Worked exercise: screening crystals of space group P-62m for a given density

Using PBE in VASP 6.6.1, we calculated the density of one candidate at a time, looking among 10 crystals of space group P-62m for a value of 8.0 g/cm³ within 0.3 g/cm³.

The mean atomic mass of each candidate was already known and was listed in the table below.

| candidate | mean atomic mass (u) |
|---|---|
| Ti3P2Se3 | 55 |
| NbAlWN3 | 58 |
| PdIrSi | 109 |
| Ti3P2Te3 | 74 |
| LaNiAg | 102 |
| PdIrGe | 124 |
| Ti3P2S3 | 38 |
| CaCuSi | 44 |
| Y10Si3Ge3 | 74 |
| Y3Ag3SiPb2 | 115 |

Among crystals of space group P-62m, earlier results showed that the density was mostly higher where the mean atomic mass was higher. The search followed this trend. For the first candidate, PdIrGe, the calculation gave 13.3 g/cm³. Since the last result was too high, a candidate with a lower mean atomic mass was taken. For Y10Si3Ge3 (74 u), 5.0 g/cm³ was obtained. The linear estimate from the last two runs was a mean atomic mass of about 92 u. Among the crystals left, LaNiAg, at 102 u, was nearest, and its calculation gave 8.0 g/cm³. The result was within the tolerance of the target, which identified this crystal as the one sought.